## A target bulk modulus among crystals with the fluorite structure

Which of 13 crystals with the fluorite structure has a bulk modulus of 109.49 GPa, within 3.00 GPa? Candidates are calculated one at a time, using PET-OMAD-S in UPET.

Earlier calculations supply the volume per atom for each candidate. The table below gives them.

| candidate | volume per atom (Å³) |
|---|---|
| SrCl2 | 27.47 |
| SrF2 | 15.90 |
| SrI2 | 41.11 |
| SrH2 | 16.14 |
| PtSi2 | 15.86 |
| PdGe2 | 17.79 |
| SrBr2 | 32.48 |
| PbF2 | 17.11 |
| BaCl2 | 31.71 |
| LuH2 | 10.23 |
| CdF2 | 13.05 |
| CaCl2 | 24.20 |
| BaH2 | 20.23 |

The choice is guided by earlier results for crystals with the fluorite structure. There, a larger volume per atom usually means a lower bulk modulus.

1. The first candidate is SrF2. Its bulk modulus comes out at 74.01 GPa.
2. The result is too low. Next is LuH2, with a smaller volume per atom (10.23 Å³). It gives 108.99 GPa.

This is the crystal sought. The search ends after two runs.